Tuning the density of TaNbCN (R3m) through the biaxial strain in the (0001) plane

To find the biaxial strain in the (0001) plane at which TaNbCN (R3m) attains a density of 11.060 g/cm³, within 0.020 g/cm³, we performed a series of MACE-MPA-0 calculations with MACE. Since runs are possible only at -1, 0, +1 and +2 %, the answer is restricted to these values.

The search started from 0 %, which gives a value of 11.159 g/cm³.

It is known that stretching a crystal usually lowers its density. As the current result was too high, this pointed to +2 % as the next setting, and the run there gave 10.962 g/cm³.

The straight line defined by the last two results crosses the target at approximately +1.0 %, so the next run was made at +1 %, the nearest available setting. It yields 11.058 g/cm³.

This is close enough to the target of 11.060 g/cm³ to fall within the tolerance, which ended the search.

The table below lists all of the runs described above in the order in which they were performed.

| strain (%) | density (g/cm³) |
|---|---|
| 0 | 11.159 |
| 2 | 10.962 |
| 1 | 11.058 |